Among 14 crystals of space group R3m that contain oxygen, a crystal with a volume per atom of 20.951 Å³, within 0.500 Å³, was sought. Candidates were calculated one after another with SevenNet-l3i5+D3(BJ) in SevenNet.

For all candidates, the mean atomic mass had been known in advance:

```
candidate  mean atomic mass (u)
BaSrSO                    68.25
ZnGaTlO4                  57.64
PbTiO3                    60.61
MgZn4O5                   36.58
RbClO3                    33.78
Sn3CO8                    41.34
ZnInTlO4                  64.08
LiCd5O3F5                 50.86
BaCdSO                    74.45
As2Te2O                   84.21
SrTiO3                    36.70
ScInO3                    41.55
MgAlGaO4                  26.43
LiNO3                     13.79
```

In earlier results for crystals of space group R3m that contain oxygen, those with a higher mean atomic mass had mostly shown a larger volume per atom. The candidates were selected on this basis.

ZnGaTlO4 was calculated first and gave 12.573 Å³. Since the value was below the target, the search moved to a higher mean atomic mass with As2Te2O, at 84.21 u, which gave 20.628 Å³. The result matched the target of 20.951 Å³ within the tolerance, so this crystal was the one sought.